A target band gap among crystals that contain cadmium

Task: pick out, from 9 crystals that contain cadmium, one with a band gap of 2.5 eV (within 0.1 eV). The band gap comes from HSE06 runs in the unnamed plane-wave code, one crystal per run. The calculations used structures already relaxed with a different method, r2SCAN. The mean atomic mass of each candidate is known in advance. Here it is.

| candidate | structure | mean atomic mass (u) |
|---|---|---|
| ZnCdO2 | R-3m | 52 |
| Cd2GeSnAs4 | I-4 | 89 |
| ZnCd5S6 | P3m1 | 68 |
| CdSnO3 | R3c | 56 |
| Cd4PbSe5 | C2/m | 105 |
| Zn2CdTe2Se | Cm | 96 |
| Cd2SiSnO6 | R3 | 47 |
| SrCd2O3 | Immm | 60 |
| Cd4PbS5 | C2/m | 82 |

We use a rule from earlier results for crystals that contain cadmium. A higher mean atomic mass usually comes with a smaller band gap. This guides the choice. The first candidate is Zn2CdTe2Se. Its band gap comes out at 1.7 eV. This is below the target. Next comes Cd4PbS5, whose mean atomic mass is lower: 82 u. It gives 1.4 eV. Cd4PbS5 does not follow the rule of thumb. Its result is further from the target. Other things besides the mean atomic mass matter, so we press on. A lower mean atomic mass should bring the value up. So we try CdSnO3, at 56 u. The result is 2.5 eV. The search ends here. This crystal is the one.